The density of Ti (hcp) should come to 5.08 g/cm³, within 0.04 g/cm³. The pressure that achieves this is sought with LDA in the unnamed code. The available settings are -2, -1, 0, 0.9, 2.1, 4.5, 9, 15, 22.5 and 30 GPa, and nothing in between can be run.

The first run, at 0 GPa, gives 4.93 g/cm³. So far the result is too low, and pressure raises the density. That points to 15 GPa, which gives 5.45 g/cm³. Drawing a straight line through the last two results puts the target at about 4.33 GPa. The run at 4.5 GPa, the nearest setting, gives 5.10 g/cm³. Here the search ends, since the result is within the tolerance.